Selection of a crystal with a given change in volume per atom from chlorine-doped crystals

The question is which of 9 chlorine-doped crystals has a change in volume per atom of 3.400 %, within 0.100 %. The change in volume per atom is calculated for one candidate at a time with MACE-MPA-0 in MACE.

The distance to the site's neighbours of each candidate, known from earlier calculations, is listed in the table below.

\begin{tabular}{lrrr}
\hline
candidate & crystal structure & defect & mean distance to neighbours (Å) \\
\hline
ZnGa2S4 & I-4 & Cl-doped, cell of 35 atoms & 2.577 \\
MgZn5O6 & P3m1 & Cl-doped, cell of 48 atoms & 2.349 \\
MnCoF4 & Cmm2 & Cl-doped, cell of 24 atoms & 2.349 \\
Mg3TeSeS & Imm2 & Cl-doped, cell of 30 atoms & 2.846 \\
Hf4CN2 & I-4m2 & Cl-doped, cell of 35 atoms & 2.497 \\
SrGa2Te2Se2 & Cccm & Cl-doped, cell of 28 atoms & 2.987 \\
Bi2SeO2 & I4/mmm & Cl-doped, cell of 25 atoms & 3.583 \\
ZrHf5N6 & P2/m & Cl-doped, cell of 24 atoms & 2.474 \\
Nb2SnC & P6\_3/mmc & Cl-doped, cell of 32 atoms & 2.456 \\
\hline
\end{tabular}

Among chlorine-doped crystals, a larger distance to the site's neighbours has mostly been found together with a smaller change in volume per atom in earlier results. The choice of the next candidate was guided by this.

1. The first candidate is Cl-doped SrGa2Te2Se2, for which 0.033 % is obtained.
2. The result is below the target. Cl-doped MnCoF4, whose distance to the site's neighbours is smaller (2.349 Å), is calculated next, and 3.425 % is obtained.

The search is complete at this point. The crystal sought is this one, found after two runs.